## Searching copper-doped crystals for one with the wanted substitution energy

I went looking among 10 copper-doped crystals for one with a substitution energy of 1.3 eV (tolerance 0.1 eV), running VASP 6.6.1 with PBEsol on one candidate after another.

Earlier calculations give the distance to the site's neighbours for each candidate, as follows:

```
candidate   crystal structure                                                              defect  mean distance to neighbours (Å)
LuZnInNi                F-43m                                          Cu-doped, cell of 32 atoms                           2.7596
Li6ZnCd                  R-3m                                          Cu-doped, cell of 32 atoms                           2.8587
MgScB4                   Pmmm                                          Cu-doped, cell of 24 atoms                           2.4818
MgZnCdO3                 P3m1  Cu-doped, −1% biaxial strain in the (0001) plane, cell of 24 atoms                           2.1347
CaNi2Si              P6_3/mmc                                          Cu-doped, cell of 32 atoms                           2.3967
Al2CoAg                P4/mmm   Cu-doped, −3% biaxial strain in the (001) plane, cell of 32 atoms                           2.7648
ZnGeO3                    R3c                                          Cu-doped, cell of 40 atoms                           2.0073
Li2Mg2BiAs              P-4m2                                          Cu-doped, cell of 24 atoms                           2.9754
BaMg2P2                 P-3m1                                          Cu-doped, cell of 30 atoms                           2.5100
PdTe2                    Pa-3                                          Cu-doped, cell of 24 atoms                           2.6954
```

From what we already know about copper-doped crystals, a lower substitution energy usually comes with a larger distance to the site's neighbours. That guided the next pick.

1. First up was Cu-doped LuZnInNi, at 0.0 eV.
2. Too low. Next I took Cu-doped MgScB4, whose distance to the site's neighbours is smaller (2.4818 Å), and got 1.3 eV.

That makes this the crystal I was after, matching 1.3 eV closely enough.